### Searching crystals that contain aluminium for a target formation energy

Here there are 10 crystals that contain aluminium, and the goal is the one whose formation energy comes to -3.09 eV/atom, within 0.10 eV/atom. Each candidate is calculated separately with PBE, using VASP.

Here is the volume per atom for each candidate, taken from earlier calculations:

| candidate | volume per atom (Å³) |
|---|---|
| AlGaBAs3 (P3m1) | 20.36 |
| La2Al8Fe (P4/mmm) | 19.98 |
| Pr2AlCo2 (C2/c) | 20.30 |
| TaAlPb2O6 (Pmm2) | 12.57 |
| AlGa3As3N (Cm) | 19.89 |
| Al3Cu (R-3m) | 15.19 |
| PrAlSO2 (P4/mmm) | 13.90 |
| Al3BiO6 (Cm) | 12.08 |
| SrHfAl2O6 (Imm2) | 10.60 |
| LaNb2AlO8 (Cm) | 14.86 |

So, going by earlier results for crystals that contain aluminium, a larger volume per atom mostly means a higher formation energy, and that is how the candidate is chosen.

The first calculation is for Pr2AlCo2, and the result is -0.23 eV/atom. The value lies above the target. A crystal with a smaller volume per atom should help, so Al3BiO6 (12.08 Å³) is next, giving -2.37 eV/atom. The result is too high, so a crystal with a smaller volume per atom comes next: SrHfAl2O6, with a volume per atom of 10.60 Å³. It gives -3.06 eV/atom. So the search stops here, since this crystal is the one we were after, found after three runs.